Going through crystals that contain platinum to hit a chosen maximum atomic spin moment

Here we have 11 crystals that contain platinum, and we want the one whose maximum atomic spin moment is 1.8 μB, within 0.1 μB. We'll compute maximum atomic spin moment candidate by candidate with PBEsol in SIESTA. For the structures, we started from ones relaxed with PBE. The table below collects the density of states near the Fermi level of the candidates, as found in earlier calculations.

| candidate | DOS within 0.2 eV of the Fermi level (states/eV per atom) |
|---|---|
| FeNi2Pt (P3m1) | 1.2 |
| NiPt (C2/m) | 1.5 |
| Fe2Pd3Pt3 (P4mm) | 0.9 |
| Co3Ni2Pt2 (I4/mmm) | 1.3 |
| MnFePd5Pt (Pmmm) | 0.8 |
| Ni3Pt (Fm-3m) | 1.8 |
| MnFeNi5Pt (Pmmm) | 0.7 |
| NiPt (P4/mmm) | 1.5 |
| MnFeCo5Pt (Pmmm) | 1.2 |
| Fe5Co3Pt2 (P4/mmm) | 0.7 |
| MnCoPd3Pt3 (Pmm2) | 1.3 |

For crystals that contain platinum, a higher density of states near the Fermi level has mostly gone with a smaller maximum atomic spin moment in earlier results, so that's a useful guide here.

We begin with MnFeNi5Pt and get a maximum atomic spin moment of 3.3 μB.

Since the result is above the target, we pick FeNi2Pt with its higher density of states near the Fermi level of 1.2 states/eV per atom. That gives 2.8 μB.

Too high. Next is NiPt (C2/m), whose density of states near the Fermi level is higher at 1.5 states/eV per atom, and it gives 0.8 μB.

Too low. Next is Co3Ni2Pt2, whose density of states near the Fermi level is lower at 1.3 states/eV per atom, and it gives 1.8 μB.

That matches the target of 1.8 μB within the tolerance, so this crystal is the one we wanted.